The task is to find the biaxial strain in its plane giving GaS (single layer) a band gap of 1.33 eV, to within 0.05 eV. Runs are done with PBE in VASP. Only the settings 0, +1.2, +2.4 and +4.8 % are available for runs.

Starting at 0 % gives 2.41 eV. Since the first run, at an extreme setting, came out too high, settings on only one side are left. Next: +1.2 %, giving 2.12 eV. A straight line through the last two runs reaches the target at about +4.5 %. The nearest available setting, +4.8 %, gives 1.36 eV. That lies within tolerance of the target of 1.33 eV. The search ends after three runs.